## Screening films that contain magnesium by ionisation energy

Find one of 12 films that contain magnesium whose ionisation energy is 6.8 eV, within 0.1 eV. You compute the candidates one after another using PBE in VASP.

Earlier calculations give the band gap for every candidate. We collect these values in the following table.

```
candidate        crystal structure    film  band gap (eV)
Mg2AsI(11-20)                  R3m   4.5 Å           1.89
SrMg2Bi2(11-20)              P-3m1   7.3 Å           0.49
Mg6SiGe2(100)                 Immm   4.5 Å           0.35
Mg4Te3Se(11-20)               P3m1  11.3 Å           2.48
MgZnTe2(11-20)                P3m1   8.9 Å           2.17
Mg3TeSeS(11-20)               P3m1   4.3 Å           2.98
MgZn5O6(10-10)                P31m   9.9 Å           1.54
MgCdTe2(11-20)                 R3m  13.9 Å           1.67
MgCO3(110)                    Pnma   9.4 Å           3.80
KMgSb(100)                  P4/nmm  14.5 Å           0.99
Mg2CdHgTe4(010)                 Cm   9.3 Å           1.58
MgWO4(001)                    P2/c   5.0 Å           4.41
```

We pick candidates with a simple rule that holds for films that contain magnesium: a larger band gap usually comes with a higher ionisation energy.

For Mg2AsI(11-20), the first candidate, you obtain 5.2 eV. To raise the value, you take MgCO3(110), with a larger band gap (3.80 eV), and obtain 6.5 eV. A straight line through the two latest results reaches the target at a band gap of about 4.24 eV. The best match left is MgWO4(001) (4.41 eV), and it yields 7.8 eV. The search ends here without a match. The results so far and the rule that guides the search place the band gap of the wanted crystal between 3.80 eV and 4.41 eV, but none of the untried candidates lies in that range. The closest result is that of MgCO3(110), at 6.5 eV.